Crystals of space group Fm-3m with a chosen mean nearest-neighbour distance

Question: which of 11 crystals of space group Fm-3m has a mean nearest-neighbour distance of 2.8116 Å, within 0.0400 Å? The mean nearest-neighbour distance is calculated with PBE in VASP, one candidate at a time.

The mean atomic mass of each candidate is already known:

```
candidate	mean atomic mass (u)
Sr2MgIrO6	48.78
ZrZn3	71.84
Sc6In2CN	52.54
Cs2AuPtH6	66.39
Ba2ZrNbO6	55.48
Rb2InAgCl6	60.63
Cs2TlBiCl6	89.19
Cs2CuAsI6	116.57
KIn2MoF6	47.87
BaTi2PbO6	53.63
NiMo3	86.64
```

In crystals of space group Fm-3m, the mean nearest-neighbour distance is mostly larger where the mean atomic mass is higher. Earlier results show this, and we use it to choose.

The first candidate is KIn2MoF6. Its mean nearest-neighbour distance comes out at 2.3489 Å. The last result is too low. So a crystal with a higher mean atomic mass is next: ZrZn3, with 71.84 u. It gives 2.7753 Å. The result is within the tolerance. The search ends with this crystal.